### Search for the share of In replaced by Ga that gives In2AsN (Pmc2_1) the wanted formation energy

For In2AsN (Pmc2_1), the share of In replaced by Ga was sought at which the calculated formation energy equals -0.04 eV/atom within 0.01 eV/atom. All runs used PBEsol in VASP 6.6.1. At 0, 25, 50, 75 and 100 %, and at no other setting, runs could be performed.

At 75 %, the initial value is -0.14 eV/atom. A second run at 25 % is needed, since the first value lies below the target and says nothing about the direction. It returns 0.00 eV/atom. Next, 50 % is chosen as the available setting nearest to 39 %, where a straight line through the last two results meets the target. It gives -0.05 eV/atom. This meets the target: at 50 % the value is -0.05 eV/atom, after three runs in total.